Finding the biaxial strain in the (100) plane that gives SiO2 (rutile) a target density

We look for the biaxial strain in the (100) plane at which SiO2 (rutile) has a density of 4.071 g/cm³, within 0.004 g/cm³, and run PBE calculations in SIESTA 5.4.2 to find it. The data set contains runs at -1, -0.5, 0, +0.5 and +1 % only.

The first run, at 0 %, gives 4.118 g/cm³.
The current value is too high, and stretching a crystal usually lowers its density. The search therefore continues with +1 %, where it finds 4.073 g/cm³.
This value falls within the tolerance of the target, so the search ends here after two runs.